### Identifying, among crystals of two elements, a crystal of given Debye temperature

Which of 11 crystals of two elements has a Debye temperature of 261.02 K, within 10.00 K, is determined by calculating the Debye temperature of one candidate at a time with PBEsol in the unnamed plane-wave code.

Earlier calculations give the following values of mean nearest-neighbour distance for the candidates.

| candidate | structure | mean nearest-neighbour distance (Å) |
|---|---|---|
| TiAg3 | P4/mmm | 2.8203 |
| CoPt | R-3m | 2.6230 |
| TaO | Pm-3m | 2.0955 |
| ThPt2 | cubic Laves | 2.8918 |
| CsIn | Fd-3m | 3.6320 |
| Cu2Ir | CdI2 type | 2.5405 |
| SmY | NiAs type | 3.5680 |
| MoB2 | P6/mmm | 1.9589 |
| InAs | Immm | 2.8240 |
| NbGe2 | I4/mmm | 2.7534 |
| HfO2 | I4/m | 1.9768 |

Earlier results show that for crystals of two elements the Debye temperature is mostly lower when the mean nearest-neighbour distance is larger. The choice of candidates follows this trend. Starting with MoB2, the calculated Debye temperature is 780.69 K. Since the value exceeds the target, the search moves to a larger mean nearest-neighbour distance and takes SmY (3.5680 Å). Its result is 178.93 K. As the result lies below the target, ThPt2 is chosen next for its smaller mean nearest-neighbour distance of 2.8918 Å. It yields 257.70 K. With this result the target of 261.02 K is met within the tolerance, and the search among the crystals ends here.